We search for the biaxial strain in the (001) plane that brings the minimum direct gap of SiGe2SnO8 (P2/m) to 1.895 eV, with a tolerance of 0.010 eV. Each run uses PBEsol in Quantum ESPRESSO. The choice of settings is limited to -1, -0.5, 0, +0.5 and +1 %.

A first run at 0 % returns 1.733 eV. Since the value is too low and the direction is unknown, we try -0.5 %. This gives 1.810 eV. The linear estimate from the last two runs is about -1.05 %. We use the closest setting, -1 %, and get 1.891 eV. The result lies within the tolerance, and the target of 1.895 eV is met after three runs.